The question here is which of the 10 crystals that contain aluminium comes to a volume per atom of 25.76 Å³, to within 0.70 Å³. Calculations are done one candidate at a time, with r2SCAN+rVV10 in VASP.

Known values of mean atomic mass for all candidates:

```
candidate   structure  mean atomic mass (u)
AlGa2SbAs2       P3m1                 73.01
AlTlSe2        I4/mcm                 97.33
Al3B3Sb2N4       P3m1                 34.41
Lu2Al3Fe         R-3m                 81.12
Al2PbB2O7         R32                 32.90
VAl3           I4/mmm                 32.97
LiAlO2       I4_1/amd                 16.48
ScAlGaN3         P3m1                 30.61
Al4Sb3P         P-43m                 63.02
AlBAs2          P-3m1                 46.91
```

For crystals that contain aluminium, earlier results link a higher mean atomic mass to a larger volume per atom in most cases, so candidates were chosen with this in mind. A first calculation for Al3B3Sb2N4 returns 12.42 Å³. With the result too low, the next choice is Lu2Al3Fe, which has a higher mean atomic mass (81.12 u). The calculation gives 18.17 Å³. Too low. Moving to a higher mean atomic mass, the search takes AlTlSe2, at 97.33 u, which returns 25.94 Å³. The result lies within the tolerance, which makes this the crystal being looked for.